One at a time, 9 films with (010) faces that contain selenium are calculated with PBE0@PBE in GPAW 26.7.0 until one has an ionisation energy of 5.892 eV, within 0.060 eV. Before these calculations, each structure was relaxed using PBEsol. The band gap of every candidate is already known from earlier calculations. The values are these.

| candidate | crystal structure | film | band gap (eV) |
|---|---|---|---|
| Ga2Se3(010) | Cc | 5.8 Å | 3.0 |
| ZnCdSe2(010) | Cm | 6.2 Å | 3.5 |
| BaSeO3(010) | P2_1/m | 8.5 Å | 5.8 |
| LiAsSe2(010) | Cc | 10.8 Å | 2.1 |
| Zn2Cd2TeSe3(010) | Cm | 4.2 Å | 4.0 |
| Zn2SeS(010) | Cm | 7.8 Å | 4.2 |
| CsGaSe3(010) | P2_1/c | 6.4 Å | 3.8 |
| Na2CdSnSe4(010) | C2/m | 4.0 Å | 3.6 |
| Zn4SeS3(010) | Cm | 3.8 Å | 4.9 |

For films with (010) faces that contain selenium, earlier results link a larger band gap with a higher ionisation energy in most cases. That trend steers the choice of candidate.

1. For Na2CdSnSe4(010), the first candidate, the ionisation energy is 6.588 eV.
2. Since the value is too high, Ga2Se3(010) is chosen for its smaller band gap of 3.0 eV. Its result is 6.507 eV.
3. That is too high, so next comes a crystal with a smaller band gap: LiAsSe2(010), at 2.1 eV. It gives 5.907 eV.

This is the crystal in question, and the search ends.